Here the question is which of 9 crystals of space group P4/nmm that contain oxygen reaches a net spin moment per atom of 0.630 μB, give or take 0.020 μB. The net spin moment per atom is computed for one candidate at a time, with PBEsol in the unnamed code. From earlier calculations we already know the mean nearest-neighbour distance of every candidate, as the following table shows.

| candidate | mean nearest-neighbour distance (Å) |
|---|---|
| LaCrAsO | 2.387 |
| KLaMoO4 | 2.127 |
| LaMnPO | 2.288 |
| Sr2FeClO3 | 2.239 |
| LaCrPO | 2.328 |
| LaCrSbO | 2.492 |
| KEuHfNbO6 | 2.163 |
| LaCrBiO | 2.542 |
| RuWO5 | 1.810 |

Earlier results for crystals of space group P4/nmm that contain oxygen show that those with a larger mean nearest-neighbour distance mostly have a larger net spin moment per atom, and we use this to guide the choice.

Starting with LaCrAsO, we obtain 0.570 μB. Since the result is below the target, the next candidate should have a larger mean nearest-neighbour distance. We choose LaCrSbO (2.492 Å), which gives 0.624 μB. With this result inside the tolerance, the search stops here, after two runs.